A target transverse speed of sound among crystals of space group R3

The task is to find, among 9 crystals of space group R3, a crystal whose transverse speed of sound is 4.160 km/s to within 0.090 km/s. Candidates are computed one by one with PET-OMat-S in UPET 0.3.1.

From earlier calculations, the candidates have these values of mean nearest-neighbour distance:

\begin{tabular}{lr}
\hline
candidate & mean nearest-neighbour distance (Å) \\
\hline
Ge7C5 & 1.864 \\
NaLiHfWO6 & 2.022 \\
In6NiCu2Ag3Au3 & 2.716 \\
LiNbTeO6 & 1.946 \\
Al4NiCu3 & 2.459 \\
MnZnSn2O6 & 2.074 \\
AlGa5Sb3P3 & 2.471 \\
Sc2FeBiO6 & 2.078 \\
ScMn2BiO6 & 2.044 \\
\hline
\end{tabular}

Earlier results for crystals of space group R3 show that those with a larger mean nearest-neighbour distance mostly have a lower transverse speed of sound. This guides the choice of the next candidate.

We calculate AlGa5Sb3P3 first and obtain 2.553 km/s. The value is below the target, so we turn to a crystal with a smaller mean nearest-neighbour distance. For NaLiHfWO6, at 2.022 Å, the result is 3.378 km/s. Since this falls short, we choose a candidate with a smaller mean nearest-neighbour distance, namely Ge7C5 (1.864 Å). Its result is 4.203 km/s. Since the result lies within the tolerance, this is the crystal sought and no further candidates need checking.